### Finding the right biaxial strain in the (0001) plane for the volume per atom of Si3Ge5 (P3m1)

For Si3Ge5 (P3m1), we want a volume per atom of 21.57 Å³ (within 0.03 Å³) and ask which biaxial strain in the (0001) plane gives it. Calculations with LDA in GPAW were used to find out. Our choice was restricted to the settings we could actually run, which were 0, +0.5, +1 and +1.5 %.

We started at 0 % and got 21.23 Å³. Since stretching a crystal usually gives it more volume and our value was too low, it made sense to try +1 % next. That run gave 21.58 Å³. That lies within the tolerance of the target, so no more runs are needed. Interpolated from our runs, the setting for exactly 21.57 Å³ is about +0.971 %.